# Finding the right biaxial strain in the (001) plane for a chosen volume per atom in ZrHf3C2N2 (C2/m)

The task is to find the biaxial strain in the (001) plane at which ZrHf3C2N2 (C2/m) has a volume per atom of 12.585 Å³, within 0.040 Å³, using PET-OMat-S calculations in UPET 0.3.1. The search is confined to -2.4, -1.2, 0, +1.2 and +2.4 %, as these are the only settings at which runs can be made.

A first calculation is made at -1.2 %. It returns 12.031 Å³. The result so far is too low, and physics points the way: stretching a crystal usually gives it more volume. Moving accordingly to +1.2 % gives 12.460 Å³. A linear estimate puts the target at about +1.9 %. With +2.4 % as the closest available setting, the calculation returns 12.681 Å³. The search ends without a match. The settings +1.2 % and +2.4 % are neighbours, and the target of 12.585 Å³ lies between their results, yet neither comes within the tolerance. The closer of the two is +2.4 %, with 12.681 Å³, and a straight line between the two results reaches the target at about +1.9 %.